Our target is a lattice parameter a of 6.46 Å for Ni3PtSi4 (R3), within 0.01 Å. We vary the pressure and calculate each setting with PET-OMAD-S in UPET 0.3.1. We restrict the search to 0, 3, 6 and 12 GPa, since these are the only settings at which a run is possible.

Our first setting is 3 GPa. It gives 6.49 Å.

So far the result is too high. We know that pressure usually shortens the lattice parameters. This points us to 6 GPa, and the run there gives 6.46 Å.

We are now within the tolerance, so no further run is needed. The search takes two runs in total.